Finding the pressure that gives Co2NiSi6 (P-3m1) the wanted volume per atom

Here the target is a volume per atom of 12.47 Å³ for Co2NiSi6 (P-3m1), within 0.03 Å³, and the quantity we vary is the pressure. Calculations are done with optB88-vdW in VASP. Keep in mind that calculations are available only at 0, 2, 4, 6 and 8 GPa, so the answer has to be one of these settings.

The first run, at 0 GPa, gives 13.04 Å³. So far the result is too high. Recall that pressure lowers the volume per atom. Following that, we try 2 GPa next and obtain 12.88 Å³. The linear estimate through the last two runs is about 7.1 GPa. At 8 GPa, the nearest setting available, the result is 12.47 Å³. That is close enough to the target of 12.47 Å³, and the search ends after three runs.

The table below lists all runs described above, in the order in which they were made.

| pressure (GPa) | volume per atom (Å³) |
|---|---|
| 0 | 13.04 |
| 2 | 12.88 |
| 8 | 12.47 |